This section describes a search for the share of Si replaced by Ge that brings the net spin moment per atom of MnSi (P2_13) to 1.018 μB, with a tolerance of 0.004 μB. All runs use r2SCAN in the unnamed plane-wave code. No setting other than 0, 25, 50, 75 and 100 % can be used in a run.

The search is started at 25 %, where 1.030 μB is found. The value obtained so far lies above the target. To determine the direction in which to proceed, a run at 50 % is added, and 1.062 μB is obtained. Moving in the opposite direction, a run at 0 % is made, giving 1.012 μB. No setting meets the tolerance. The target of 1.018 μB lies between the results for the neighbouring settings 0 % and 25 %, but neither result is close enough. The closest is 0 %, with 1.012 μB. A straight line between the two results reaches the target at about 8 %.

All runs described above are listed in the table below in the order in which they were carried out.

| share replaced (%) | net moment per atom (μB) |
|---|---|
| 25 | 1.030 |
| 50 | 1.062 |
| 0 | 1.012 |